## The biaxial strain in the (10-10) plane at which BaO (NiAs type) attains a given minimum direct gap

For BaO (NiAs type), the aim is a minimum direct gap of 2.81 eV, within 0.01 eV, by adjusting the biaxial strain in the (10-10) plane. Each run is calculated with r2SCAN in VASP. Calculations are available only at -3, -2, -1 and 0 %.

Starting at 0 %, the result is 2.92 eV. The first run, at the extreme end of the available settings, gives a value above the target, so only the settings on one side remain. The next is -2 %, which gives 2.85 eV.

By a linear estimate from the last two runs, the target lies at about -3.1 %. The nearest setting, -3 %, yields 2.81 eV. This falls within the tolerance, which concludes the search.

All runs are collected in the table below, in chronological order.

| strain (%) | minimum direct gap (eV) |
|---|---|
| 0 | 2.92 |
| -2 | 2.85 |
| -3 | 2.81 |